For Zr3HfO8 (P4/mmm), the aim is a mean nearest-neighbour distance of 2.2029 Å, within 0.0010 Å, by adjusting the pressure. Each run is calculated with SevenNet-0 in SevenNet. Runs could be performed at 0, 2.5, 5 and 7.5 GPa and at no other settings.

The search starts at 7.5 GPa, which gives 2.1954 Å. Since pressure usually brings the atoms closer together and the present value is too low, 5 GPa is the natural next setting. It yields 2.2027 Å. The search thus ends after two runs, the target of 2.2029 Å being met within the tolerance.